Which of 15 crystals that contain tin has a volume per atom of 12.645 Å³, within 0.700 Å³? To answer this, the volume per atom is calculated for one candidate at a time with PET-MAD-S 1.6 in UPET. Known values of the mean atomic mass for all candidates appear in the table below.

| candidate | structure | mean atomic mass (u) |
|---|---|---|
| TiSnPb2O6 | I4/m | 68 |
| CuAgSn | R3m | 97 |
| CuAg2Sn | Pmm2 | 99 |
| Si3GeSn2N8 | Pm | 36 |
| Sn4Se3S5 | Cm | 73 |
| SnO2 | I4_1/amd | 50 |
| Si4Ge3Sn | Cm | 56 |
| Ta4PtSnC4 | P3m1 | 109 |
| SiGeSn2 | Pmm2 | 85 |
| SnPb6S7 | R-3m | 113 |
| CuAg2Sn3 | R-3c | 106 |
| HfWSi4Sn2O16 | P-4m2 | 40 |
| SnC3 | P-4m2 | 39 |
| MgCu2SnTe4 | I-4 | 98 |
| Cd3Sn3B2C2 | P-6m2 | 74 |

Earlier results for crystals that contain tin show that those with a higher mean atomic mass mostly have a larger volume per atom, and this guides the choice.

First in line is SnPb6S7. Its calculated volume per atom is 26.506 Å³. Because the last result is too high, Si4Ge3Sn is chosen next for its lower mean atomic mass, 56 u. It yields 22.760 Å³. Since the result exceeds the target, the next candidate is Si3GeSn2N8, with a lower mean atomic mass of 36 u. Its result is 12.475 Å³. Since its value falls within the tolerance, this crystal is the one sought.